Which of 9 films with (11-20) faces has an electron affinity of 2.8 eV, within 0.1 eV? We calculate the electron affinity with MS2 in VASP, one candidate at a time. A relaxation with r2SCAN precedes these calculations and fixes the crystal structures. The following table gives, for every candidate, the band gap known from earlier calculations.

```json
[
  {"candidate": "CdPbTeSe(11-20)", "crystal structure": "R3m", "film": "8.5 Å", "band gap (eV)": 1.17},
  {"candidate": "Al3Ga2Sb5(11-20)", "crystal structure": "R3m", "film": "8.7 Å", "band gap (eV)": 0.89},
  {"candidate": "Si2GeSn(11-20)", "crystal structure": "R3m", "film": "4.1 Å, H-capped", "band gap (eV)": 2.46},
  {"candidate": "AlInAs2(11-20)", "crystal structure": "P3m1", "film": "8.3 Å", "band gap (eV)": 1.70},
  {"candidate": "SiSn(11-20)", "crystal structure": "wurtzite", "film": "8.5 Å, H-capped", "band gap (eV)": 1.89},
  {"candidate": "CdHgSeS(11-20)", "crystal structure": "R3m", "film": "8.5 Å", "band gap (eV)": 1.25},
  {"candidate": "Cd2SeS(11-20)", "crystal structure": "P3m1", "film": "8.4 Å", "band gap (eV)": 2.02},
  {"candidate": "MgPbSeS(11-20)", "crystal structure": "P-6m2", "film": "9.9 Å", "band gap (eV)": 1.23},
  {"candidate": "KBrO3(11-20)", "crystal structure": "R3m", "film": "11.9 Å", "band gap (eV)": 4.41}
]
```

The choice of the next candidate follows a trend seen in earlier results for films with (11-20) faces: a larger band gap mostly comes with a smaller electron affinity.

The search starts with Al3Ga2Sb5(11-20). Its electron affinity is 4.1 eV.

We are above the target and move to Si2GeSn(11-20), whose band gap of 2.46 eV is larger. This gives 2.8 eV.

With this crystal the search reaches its goal. It takes two runs in all.